Debye temperature across crystals of three elements: search for a target value

Among 12 crystals of three elements, we look for a Debye temperature of 460 K, to within 20 K, running PBEsol in the unnamed plane-wave code for one candidate after another. Each candidate's mean nearest-neighbour distance, known from earlier calculations, is shown in the table.

\begin{tabular}{lr}
\hline
candidate & mean nearest-neighbour distance (Å) \\
\hline
CrPd3Pt (Cm) & 2.70 \\
AlIn3N4 (R-3m) & 2.23 \\
InFe3C (Pm-3m) & 2.06 \\
KTiS2 (P-3m1) & 2.62 \\
Al6PN5 (P31m) & 1.93 \\
Ti2PtMo (Heusler) & 2.69 \\
Ti2CuRu (P4mm) & 2.56 \\
MgGeO3 (R-3) & 1.90 \\
PaYO4 (I4\_1/amd) & 2.29 \\
NbWC (Pmn2\_1) & 2.12 \\
In6Sb5P (Pmm2) & 2.73 \\
TiNb3N4 (Pmm2) & 2.16 \\
\hline
\end{tabular}

Earlier results for crystals of three elements show that those with a larger mean nearest-neighbour distance mostly have a lower Debye temperature. This guides the choice. First up: Ti2PtMo, with a Debye temperature of 404 K. With the value too low, KTiS2 is tried next for its smaller mean nearest-neighbour distance of 2.62 Å. Result: 422 K. Drawing a straight line through the last two points suggests a mean nearest-neighbour distance of roughly 2.47 Å, so Ti2CuRu (2.56 Å) is next. It gives 422 K. Since the result falls short of the target, PaYO4 follows, with a smaller mean nearest-neighbour distance of 2.29 Å, and yields 466 K. The search ends here, after four runs: this crystal meets the target, 460 K.